### Selecting from crystals that contain lithium by elastic constant C12

Target: an elastic constant C12 of 23.1 GPa, within 4.0 GPa, among 10 crystals that contain lithium. Candidates are computed one by one using PET-OMAD-S+D3(BJ) in UPET 0.3.1.

From earlier calculations, the candidates have the following mean nearest-neighbour distances:

| candidate | mean nearest-neighbour distance (Å) |
|---|---|
| Li2BiAsO6 (R3) | 1.9240 |
| LiInCd2Se4 (I-42m) | 2.5182 |
| LiBr (rock salt) | 2.6532 |
| Li2VBiO6 (R3) | 1.9027 |
| Li2NbBiO6 (R3) | 1.9992 |
| NaLi2As (Heusler) | 2.6883 |
| LiAlSi2N4 (I-4) | 1.7883 |
| LiTaO3 (P4/mbm) | 2.0379 |
| LiGaSe2 (P-3m1) | 2.5953 |
| NaLiCl2 (P4/mmm) | 2.6407 |

Earlier results show that, for crystals that contain lithium, the elastic constant C12 is mostly lower when the mean nearest-neighbour distance is larger. This guides which candidate comes next.

1. The first candidate is LiInCd2Se4, with an elastic constant C12 of 38.6 GPa.
2. Above the target, hence LiBr next, whose mean nearest-neighbour distance of 2.6532 Å is larger. Result: 14.6 GPa.
3. By a straight line through the last two results, the target lies at a mean nearest-neighbour distance of about 2.6054 Å. The closest remaining crystal, LiGaSe2 (2.5953 Å), gives 52.4 GPa.
4. A straight line through the last two results puts the target at a mean nearest-neighbour distance of about 2.6402 Å. Closest among those left is NaLiCl2 (2.6407 Å), which gives 26.4 GPa.

This lies close enough to the target of 23.1 GPa, which makes this crystal the answer.